Finding the thickness of a hydrogen-capped film with (11-20) faces that gives Ge (P6_3/mmc) a wanted electron affinity

The task: find the thickness of a hydrogen-capped film with (11-20) faces at which Ge (P6_3/mmc) has an electron affinity of 3.352 eV, to within 0.040 eV. Each run is a PBE calculation in VASP. The choice is limited to 4, 6, 8 and 10 Å, the only settings at which runs can be made.

At 10 Å, the first result is 3.511 eV.

The first result, taken at an end of the range, was too high. That leaves settings on one side only, so we go on with 8 Å, which yields 3.335 eV. This meets the target within the tolerance, and the search ends.